The aim is to find the biaxial strain in its plane at which WTeSe (single layer) has a film height of 3.75 Å, to within 0.01 Å. Runs are made with PBEsol in VASP. Possible runs are restricted to the settings -2.4, -1.2, 0, +1.2 and +2.4 %.

Starting at 0 %, the value comes out as 3.67 Å. The result lies below the target. To find the direction, a second point is calculated at -1.2 %. It gives 3.71 Å.

A linear estimate through the two latest runs points to about -2.4 %. Taking the nearest setting, -2.4 %, we obtain 3.76 Å. With this, the target 3.75 Å is met within the tolerance. The search is complete.